Target: a band gap of 3.56 eV, within 0.10 eV. Candidates: 10 crystals of space group C2/c. Method: LDA in Quantum ESPRESSO, one candidate per run. The input structures were relaxed with r2SCAN prior to this work.

Known values of the mean atomic mass for all candidates are given in the following table.

| candidate | mean atomic mass (u) |
|---|---|
| NaNbO3 | 33 |
| YTaS4 | 66 |
| Al2Ge2O7 | 28 |
| LiInSi2O6 | 27 |
| InCuO | 65 |
| Pb3TeSe2 | 151 |
| Al2SiO5 | 20 |
| Hf2N2O | 80 |
| NaSbO2 | 44 |
| LiNbO3 | 30 |

Earlier results for crystals of space group C2/c show that those with a higher mean atomic mass mostly have a smaller band gap. This guides the choice of candidates.

The search starts with Al2SiO5, which gives 5.94 eV.

Too high. Moving to a higher mean atomic mass, the next run is YTaS4 (mean atomic mass 66 u), with a result of 0.46 eV.

A straight line through the last two results puts the target at a mean atomic mass of about 40 u. Of the remaining candidates, NaSbO2 comes nearest (44 u), and it gives 1.36 eV.

Too low. Moving to a lower mean atomic mass, the next run is LiInSi2O6 (mean atomic mass 27 u), with a result of 3.76 eV.

From a straight line through the two most recent results, the target lies at a mean atomic mass of about 28 u. The next run is therefore Al2Ge2O7 (mean atomic mass 28 u), giving 3.59 eV.

This is the required crystal. The search is complete after five runs.